The task is to find the strain along [100] under uniaxial stress at which Ti2NiSe2S2 (Cm) has a mean nearest-neighbour distance of 2.3806 Å, within 0.0004 Å. The calculations are carried out with PBEsol in VASP. Calculations can only be run at the following settings: -3, -2, -1 and 0 %.

A first run at 0 % yields 2.3859 Å. At this stage the value is too high. We know that stretching a crystal usually moves its atoms apart, so we move to -2 % and obtain 2.3806 Å. This is within the tolerance, so the search stops here.